We search 11 crystals of space group Cm that contain oxygen for a density of 7.868 g/cm³, allowing 0.200 g/cm³ either way. One candidate at a time, the density is calculated with PET-OMat-S in UPET. For every candidate, the mean atomic mass is known in advance and listed below.

```
candidate   mean atomic mass (u)
NaLiVO2                    22.57
VMn2PO7                    27.62
Mn2BiSbO6                  53.66
MgZnSi2O6                  24.18
ScAlGaInO6                 35.25
TaNb2CO2                   68.46
MnSnSbAsO8                 41.53
MgMnO2                     27.81
ZnCdSn2O4                  59.90
Zn4CdO5                    45.39
Ta2FeBiO8                  62.89
```

We can use what earlier results tell us about crystals of space group Cm that contain oxygen. In these, the ones with a higher mean atomic mass mostly also have a higher density, and this steers the search.

First up is VMn2PO7. Its density is 3.653 g/cm³. Too low. The next candidate should have a higher mean atomic mass, so we pick ZnCdSn2O4, with 59.90 u, and get 5.359 g/cm³. The value lies below the target, so we turn to TaNb2CO2, whose mean atomic mass of 68.46 u is higher. It comes out at 9.918 g/cm³. From a straight line through the previous two results, the target should sit at a mean atomic mass near 64.61 u. The best match left is Ta2FeBiO8, whose mean atomic mass is 62.89 u, and it gives 8.000 g/cm³. So this crystal is the one we were searching for, and we can stop here.